For LaYO3 (P3m1), we search for the pressure that gives a change in volume per atom of -3.8 %, with a tolerance of 0.3 %. The calculations use PET-MAD-S 1.6 in UPET 0.3.1. Runs can only be done at the following settings: 2.5, 5, 7.5 and 10 GPa.

The first run, at 7.5 GPa, gives -5.7 %.

The value is below the target, but from a single run we cannot tell the direction. A second run at 10 GPa gives -7.2 %.

A straight line through the last two runs reaches the target at about 4.3 GPa. The nearest setting available is 5 GPa, which gives -4.0 %.

The result lies within the tolerance, which completes the search.